Crystals of space group P6_3mc that contain germanium: looking for a chosen volume per atom

The question now is which of 13 crystals of space group P6_3mc that contain germanium has a volume per atom of 22.5 Å³, to within 0.6 Å³. I calculate the volume per atom with PBE in GPAW, one candidate at a time.

For every candidate the mean atomic mass is known in advance, as the following table shows.

```
candidate  mean atomic mass (u)
CaGa2GeTe                  76.0
LuAuGe                    148.2
Si2GeC3                    27.5
NaGeN                      36.5
SiGe3                      61.5
Ge3C                       57.5
Ge3Sn                      84.1
AgGeN                      64.8
GeSiC2                     31.2
SiGe6O8                    39.5
LuPdGe                    118.0
SiGe                       50.4
Ge3Pb                     106.3
```

I rely on a pattern seen earlier for crystals of space group P6_3mc that contain germanium: those with a higher mean atomic mass mostly show a larger volume per atom.

My first choice is CaGa2GeTe, with a result of 27.2 Å³. Too high, then. I move to SiGe, whose mean atomic mass is lower at 50.4 u, and get 22.1 Å³. This is near enough to 22.5 Å³, and I take this crystal as the one sought.